We sought the crystal among 9 crystals that contain platinum whose maximum zone-centre phonon frequency without LO shift is 272 cm⁻¹, within 5 cm⁻¹. The maximum zone-centre phonon frequency without LO shift was calculated for one candidate at a time with PET-OMat-S in UPET. Earlier calculations provide the mean nearest-neighbour distance for every candidate. These values are given in the following table.

| candidate | structure | mean nearest-neighbour distance (Å) |
|---|---|---|
| Fe3CoNi5Pt3 | Pmm2 | 2.59 |
| Pt6Si2Ge | P-62m | 2.45 |
| Fe3Co2Pt | P-3m1 | 2.48 |
| Fe2NiPt | P2/m | 2.60 |
| Al3CuAg3Pt | P4mm | 2.68 |
| Ni5Pt3Si4 | P3m1 | 2.36 |
| Zr2NiPt | P4/mmm | 2.82 |
| Pd3Pt3Si2 | Pmmm | 2.73 |
| CoNiPdPtSi8 | R3m | 2.37 |

For crystals that contain platinum, earlier results indicate that the maximum zone-centre phonon frequency without LO shift is mostly lower where the mean nearest-neighbour distance is larger. The choice of candidates follows this trend.

We started with Pd3Pt3Si2, which gave 240 cm⁻¹. With the result below the target, we turned to Al3CuAg3Pt, whose mean nearest-neighbour distance of 2.68 Å is smaller. It yielded 269 cm⁻¹. It is therefore the crystal that was looked for. The search required two runs.